Calculations with PET-MAD-S 1.6 in UPET are used to find the share of P replaced by As at which the volume per atom of CaHgP (P-62m) matches 23.95 Å³, with a tolerance of 0.08 Å³. Runs were possible at 0, 33.3, 66.7 and 100 % only, and the discussion below is confined to these settings.

At 33.3 %, the initial calculation yields a value of 22.97 Å³. Because the value is too low and one run does not show which way to move, a second setting, 100 %, is tried. The result there is 23.95 Å³. This lies within the tolerance, and the search therefore ends after two runs.